## Targeting a given Debye temperature within crystals of space group P-3m1

To find a crystal with a Debye temperature of 168.49 K within 20.00 K among 11 crystals of space group P-3m1, candidates are calculated one after another with PET-OMat-S in UPET 0.3.1.

Earlier calculations provide the volume per atom of all candidates, as summarized below.

```
candidate  volume per atom (Å³)
Ti4Cr2CN                 12.757
Ta5AlC6                  11.033
VFeAs2                   14.933
FeNiTe2                  17.776
Ti2CrN3                   9.320
Nb2N3                    10.682
Co6Ag                    11.912
Zr2CrCN2                 11.278
TiCrWN3                   9.548
NbMnBi2                  23.918
AgAuSn2                  24.124
```

For crystals of space group P-3m1, earlier results link a larger volume per atom with a lower Debye temperature in most cases, which indicates where to look next. The first candidate is Nb2N3, with a Debye temperature of 729.36 K. With the result above the target, the search moves to a larger volume per atom and takes AgAuSn2 (24.124 Å³), which gives 142.60 K. Joining the last two points by a straight line gives about 23.531 Å³ as the volume per atom for the target. Among those left, NbMnBi2 at 23.918 Å³ is nearest, with a result of 181.21 K. This is the crystal sought, and the search ends.